The question addressed here is which of 10 crystals of space group P2 that contain oxygen reaches a transverse speed of sound of 3.6 km/s, with a tolerance of 0.1 km/s. It is answered by calculating the transverse speed of sound with MACE-MPA-0+D3(BJ) in MACE 0.3.16, candidate by candidate.

Previous calculations give the following values of the mean nearest-neighbour distance for the candidates.

```
candidate   mean nearest-neighbour distance (Å)
YScTa2O8                                 1.9720
LuScTa2O8                                1.9665
K3Na3Sb2O8                               2.1798
Sc2TaNbO8                                1.9585
K5NaSb2O8                                2.2150
KNa5Sb2O8                                2.1382
HfSi2SnO8                                1.8237
Hf2TiSnO8                                2.0086
Lu2TaNbO8                                1.9747
Y2TaNbO8                                 1.9877
```

In earlier results for crystals of space group P2 that contain oxygen, those with a larger mean nearest-neighbour distance have, for the most part, a lower transverse speed of sound. The selection of candidates takes this into account.

For the first candidate, Hf2TiSnO8, the calculation yields 2.6 km/s. Too low. The search turns to HfSi2SnO8, whose mean nearest-neighbour distance of 1.8237 Å is smaller, and finds 3.6 km/s. The deviation from the target is within the tolerance, which identifies this crystal as the one sought.